Search among crystals of four elements for a crystal with a prescribed minimum direct gap

To find a crystal among 8 crystals of four elements with a minimum direct gap of 3.50 eV (within 0.08 eV), candidates were calculated one after another at the PW91 level using Quantum ESPRESSO 7.5. All calculations were carried out on structures that had been relaxed beforehand using LDA.

Each candidate's mean atomic mass, known in advance, is listed below.

```
candidate	mean atomic mass (u)
CuBiSeO (P4/nmm)	91.87
Al3GaIn2N6 (P3m1)	38.70
Mg2TiGeO6 (R3)	26.51
Sc2Al3GaN6 (P3m1)	27.05
SiGeSe2S2 (C2)	53.80
Y2Al3GaN6 (P3m1)	34.38
AlIn4As2P3 (R3m)	72.90
Os2P2NCl (Pc)	81.98
```

The choice among the candidates is guided by earlier results for crystals of four elements, in which a higher mean atomic mass mostly came with a smaller minimum direct gap.

The first candidate is SiGeSe2S2, with a calculated minimum direct gap of 1.70 eV.

As the result is too low, Mg2TiGeO6 was taken next because of its lower mean atomic mass, 26.51 u, and it gives 3.48 eV.

This matches the target of 3.50 eV within the tolerance, so this crystal is the one in question.